Calculations with MACE-MPA-0 in MACE are used to locate the biaxial strain in the (0001) plane at which the mean nearest-neighbour distance of In5Sb2As2P (R3m) reaches 2.714 Å to within 0.001 Å. Runs are limited to -1, 0, +1 and +2 %, and no intermediate settings are available.

The first run, at 0 %, gives 2.701 Å. So far the value is too low. It is known that stretching a crystal usually moves its atoms apart. The search therefore moves to +1 %, which gives 2.708 Å. A linear estimate from the last two results places the target near +1.9 %. We therefore run at +2 %, the closest available setting, and obtain 2.714 Å. The deviation from the target is now within the tolerance. In all, three runs were made.